We want to find which of 14 crystals that contain zirconium has a density of 6.956 g/cm³, within 0.100 g/cm³. We calculate the density for one candidate at a time with PBEsol in VASP.

Before the search, we collect the known mean atomic mass of every candidate in a table.

```
candidate,structure,mean atomic mass (u)
CaZrFe2O6,R32,33.9
Zr2HfTaO8,I-42m,55.8
ZrAlPd,Imma,74.9
Zr6ZnPt,Pm-3,101.0
ZrSiS4,I4_1/amd,41.3
Zr5CN4,C2/m,52.4
Zr3Au,Pm-3n,117.7
Zr6CO,P312,71.9
ZrGeSb,P4/nmm,95.2
Ba3Zr2HfO9,P4/mmm,61.1
MgZrNi2Sb2,R3m,79.4
Zr5HfN6,P2/m,59.9
ZrHfSi2O8,I-4m2,37.8
Zr3C2N,P-3m1,52.0
```

Earlier results for crystals that contain zirconium show that those with a higher mean atomic mass mostly have a higher density. I use this to guide the choice.

We begin the search with CaZrFe2O6. Its density comes out as 5.506 g/cm³. With the result below the target, we turn to a higher mean atomic mass. The candidate Zr2HfTaO8 has a mean atomic mass of 55.8 u and gives 8.500 g/cm³. A linear estimate from the last two results points to a mean atomic mass of about 44.5 u. ZrSiS4 comes closest among those left, with 41.3 u, and gives 3.297 g/cm³. A straight line through the last two results places the target at a mean atomic mass of about 51.5 u. Of the remaining candidates, Zr3C2N comes closest (52.0 u), and it gives 6.921 g/cm³. The result falls within the tolerance, so this is the crystal the search is after.